The question here is at which biaxial strain in the (0001) plane the mean nearest-neighbour distance of BP (wurtzite) reaches 1.9378 Å, within 0.0020 Å. We answer it with PET-OMAD-S calculations in UPET. The list of possible settings is short: -1, 0, +1 and +2 %. Nothing outside that list can be run.

First we try 0 %. The result is 1.9530 Å.

The value so far is too high. We know that stretching a crystal usually moves its atoms apart, so the next setting should be on the side this points to. That is -1 %, and it gives 1.9388 Å.

That is within the tolerance of the target, so the search ends here.